The question here is at which biaxial strain in the (010) plane the density of TaNbN2 (C2) reaches 10.79 g/cm³, within 0.02 g/cm³. We answer it with PET-MAD-S 1.6 calculations in UPET. The set of settings that can be run is fixed to -1, -0.5, 0, +0.5 and +1 %.

Our first setting is 0 %, which gives 10.93 g/cm³.

So far the value is too high, and stretching a crystal usually lowers its density. That points to +1 % as the next setting, and it gives 10.78 g/cm³.

The result falls within the tolerance, which completes the search.